To find the biaxial strain in the (110) plane that brings the Fermi velocity of TiH2 (I4/mmm) to 2.257 ×10⁵ m/s within 0.010 ×10⁵ m/s, runs with LDA in GPAW are made at several settings. Runs could be performed at -1, -0.5, +0.5 and +1 % and at no other settings.

To begin with, a run at +1 % gives 2.087 ×10⁵ m/s.

With the first run placed at the extreme end of the range and its result too low, the search could only move in one direction. +0.5 % was therefore tried next, giving 2.127 ×10⁵ m/s.

By a linear estimate from the last two runs, the target lies at about -1.13 %. At -1 %, the nearest setting available, the value is 2.360 ×10⁵ m/s.

On a straight line through the two latest results, the target falls at about -0.34 %, and the run at -0.5 %, the nearest available setting, gives 2.255 ×10⁵ m/s.

That result is within the tolerance, and no further runs were needed.